Task: find which of 14 crystals of space group C2/m has an effective hole mass of 0.514 mₑ, within 0.090 mₑ. The effective hole mass is calculated for one candidate at a time, with PBEsol in GPAW.

Band gap for each candidate, known from earlier calculations:

| candidate | band gap (eV) |
|---|---|
| K2WO4 | 4.546 |
| Zr3HfO8 | 3.652 |
| Zr2TiSiO8 | 1.524 |
| Rb2CaHfSe4 | 0.891 |
| PbGeO3 | 1.121 |
| Ca2TaBiO6 | 2.206 |
| VPO5 | 1.701 |
| KY2AgO4 | 2.022 |
| AlInS3 | 0.987 |
| Si3SnO8 | 3.341 |
| Li3Cu2Cl5 | 1.595 |
| SrCaCd4P4 | 0.798 |
| HfSi3O8 | 3.392 |
| Li2YBiS4 | 1.904 |

In earlier results for crystals of space group C2/m, band gap and effective hole mass mostly rise together. A larger band gap points to a larger effective hole mass. The next candidate is picked on that basis. Run 1 is K2WO4. The effective hole mass comes out at 3.018 mₑ. The result is above target. We move to a smaller band gap and pick PbGeO3 (1.121 eV). Result: 0.582 mₑ. That matches the target of 0.514 mₑ. This is the crystal sought.